Which of 15 crystals that contain mercury has a transverse speed of sound of 2.19 km/s, within 0.03 km/s? The transverse speed of sound is calculated with PET-OMat-S in UPET, one candidate at a time.

For guidance, the known mean atomic mass of each candidate appears in the following table.

| candidate | mean atomic mass (u) |
|---|---|
| Cd2Hg2SeS3 (P3m1) | 100 |
| Zn5Hg2Te6S (R3m) | 109 |
| ZnHg4Te3S2 (R3m) | 131 |
| Ga2HgSe4 (I-4) | 94 |
| NaHgCl2 (P4/mmm) | 74 |
| CdHg4S5 (P3m1) | 108 |
| MnAl4HgSe8 (F-43m) | 71 |
| Mg2BeCd2HgS6 (Pm) | 56 |
| BaFeHgAs2 (I-4m2) | 109 |
| Zn2CdHgS4 (P3m1) | 72 |
| MgCdHg2Te3S (Aem2) | 119 |
| Cd3HgSe2S2 (Pm) | 95 |
| HgCdTe2 (P-4m2) | 142 |
| AlHgSbSe (R3m) | 107 |
| MgZn2Hg3Te6 (P3m1) | 127 |

Earlier results for crystals that contain mercury show that those with a higher mean atomic mass mostly have a lower transverse speed of sound. This guides the choice. The first candidate is Cd2Hg2SeS3, and its transverse speed of sound comes out as 1.63 km/s. With the value too low, Mg2BeCd2HgS6 is tried next for its lower mean atomic mass of 56 u. Result: 2.21 km/s. This crystal is the one sought, matching 2.19 km/s. The search ends after two runs.